### Solution: tuning the volume per atom of ZrBrN (Pmmn) through the biaxial strain in the (001) plane

The task is to find the biaxial strain in the (001) plane that brings the volume per atom of ZrBrN (Pmmn) to 20.832 Å³ within 0.030 Å³. I use MACE-MPA-0+D3(BJ) in MACE for each run. Runs are only possible at -1.6, -0.8, 0, +0.8 and +1.6 %.

The first run, at 0 %, gives 21.124 Å³. So far the value is too high. From physics, stretching a crystal usually gives it more volume. I therefore continue with -0.8 %, and the result is 20.970 Å³.

A linear estimate from the last two runs puts the target at about -1.52 %. I use the nearest setting, -1.6 %, and obtain 20.816 Å³. That is close enough to the target of 20.832 Å³, and I stop.

Here is the full list of runs, kept in the order I ran them.

```json
[
  {"strain (%)": 0, "volume per atom (Å³)": 21.124},
  {"strain (%)": -0.8, "volume per atom (Å³)": 20.970},
  {"strain (%)": -1.6, "volume per atom (Å³)": 20.816}
]
```